# Dependence of the volume per atom of SiGeN2O (Cm) on the biaxial strain in the (001) plane

The question here is which biaxial strain in the (001) plane gives SiGeN2O (Cm) a volume per atom of 12.755 Å³, within 0.020 Å³. It is answered by a series of CHGNet 0.3.0 calculations in the chgnet package. Calculations are available only at the settings -2.25, -1.5, -0.75 and 0 %.

At 0 %, the first calculation yields 13.066 Å³. It is established that stretching a crystal usually gives it more volume. Since the value so far is too high, the search moved to -1.5 %, where the calculation gave 12.752 Å³. That result is within the tolerance, and the search is complete after two runs.